The task is to find, among 12 crystals of space group I4/mmm, a crystal whose formation energy is −0.18 eV/atom, with a tolerance of 0.04 eV/atom. Each candidate is calculated in turn using PBEsol in GPAW 26.7.0. The table below lists the mean nearest-neighbour distance of each candidate, taken from earlier calculations.

| candidate | mean nearest-neighbour distance (Å) |
|---|---|
| Co2NiSi6 | 2.30 |
| Zr2N2O | 2.03 |
| CuAgSn | 2.69 |
| CeNi2Ge2 | 2.51 |
| TlCu2Te2 | 2.78 |
| Mn3Zn | 2.54 |
| ScNi2Si2 | 2.38 |
| HfPd2Si2 | 2.46 |
| CoPtMo2 | 2.64 |
| CaN2 | 1.61 |
| Cu8W | 2.47 |
| VNi3 | 2.46 |

Within crystals of space group I4/mmm, earlier calculations suggest that a larger mean nearest-neighbour distance usually comes with a higher formation energy. That tendency guides which candidate is tried next. We start with CeNi2Ge2. Its formation energy is −0.70 eV/atom. Since the value falls short of the target, the next candidate should have a larger mean nearest-neighbour distance. This is TlCu2Te2, at 2.78 Å, which yields −0.13 eV/atom. Assuming a straight line through the last two results gives an estimated mean nearest-neighbour distance of 2.76 Å. Of the candidates still open, CuAgSn, with 2.69 Å, is closest. It gives 0.01 eV/atom. Here the rule of thumb fails, as CuAgSn is further from the target. Since mean nearest-neighbour distance is not all that counts, we proceed with the search. Since the value exceeds the target, the next candidate should have a smaller mean nearest-neighbour distance. This is CoPtMo2, at 2.64 Å, which yields −0.16 eV/atom. This crystal meets the requirement, and the search is complete.